The study searches 11 crystals of three elements for one with a minimum direct gap of 0.8 eV, within 0.2 eV. We compute the minimum direct gap for one candidate after another, using PBEsol+D3 in GPAW. We take the crystal structures as relaxed with r2SCAN and do not relax them again.

The following table lists the mean atomic mass, known beforehand for every candidate.

```
candidate  structure  mean atomic mass (u)
Cd4Te3Se       P-4m2                 113.9
GaAgSe2        I-42d                  83.9
AlGa2Sb3          Cm                  88.6
KBaI3            R-3                 111.4
AlGa4Sb5        Imm2                  91.5
Al2GaAs3        P3m1                  58.1
AlGa3P4           Cm                  45.0
Mg5ZnS6         C2/m                  31.6
Li2SiO3       Cmc2_1                  15.0
GaBAs2            Cm                  57.6
NaAgO         I4/mmm                  49.0
```

Earlier results for crystals of three elements show that those with a higher mean atomic mass mostly have a smaller minimum direct gap. This guides the choice of candidates. Our first calculation, on AlGa3P4, returns 1.4 eV. Too high. The next candidate, Al2GaAs3, has a higher mean atomic mass (58.1 u) and yields 1.1 eV. From a linear estimate, the target lies at a mean atomic mass of about 71.2 u. Among the candidates left, GaAgSe2 is closest with 83.9 u, giving 0.3 eV. The search rule, applied to the results so far, puts the mean atomic mass of the wanted crystal between 58.1 u and 83.9 u. No remaining candidate has a mean atomic mass in that window, so the screening stops here. The nearest value comes from Al2GaAs3, with 1.1 eV.